Choosing among films that contain carbon by their work functions

Which of 11 films that contain carbon has a work function of 3.46 eV, within 0.07 eV? The work function is calculated with r2SCAN in VASP, one candidate at a time.

For each candidate the mean nearest-neighbour distance is already known from earlier calculations:

| candidate | crystal structure | film | mean nearest-neighbour distance (Å) |
|---|---|---|---|
| LuNi2B2C(100) | I4/mmm | 3.4 Å | 1.797 |
| Si2GeC5(010) | Cm | 7.5 Å | 1.677 |
| Y2C(11-20) | R-3m | 10.7 Å | 2.342 |
| TaSiC2(11-20) | R3m | 4.8 Å | 1.888 |
| Ti2Mo2CN(010) | Imm2 | 8.4 Å | 2.035 |
| ZrC(001) | rock salt | 14.0 Å | 2.309 |
| Nb2PC(11-20) | P6_3/mmc | 6.5 Å | 2.231 |
| Hf2NbC3(001) | I4/mmm | 6.8 Å | 2.230 |
| GeC5(11-20) | P3m1 | 6.9 Å | 1.555 |
| HfTa2C3(010) | Immm | 9.0 Å | 2.168 |
| TiVCN(110) | P4/mmm | 8.3 Å | 2.008 |

The choice is guided by earlier results for films that contain carbon, in which a larger mean nearest-neighbour distance mostly comes with a smaller work function.

For the first candidate, TiVCN(110), the calculation gives 3.61 eV. The result is above the target. We therefore turn to a crystal with a larger mean nearest-neighbour distance, namely Ti2Mo2CN(010) (2.035 Å), and obtain 3.80 eV. This runs against the rule of thumb: Ti2Mo2CN(010) takes us further from the target. Other factors besides the mean nearest-neighbour distance play a part, so the search goes on. To bring the value down, we pick a crystal whose mean nearest-neighbour distance is larger: Hf2NbC3(001), at 2.230 Å. The result is 3.45 eV. Since this result lies within the tolerance, this crystal is the one sought.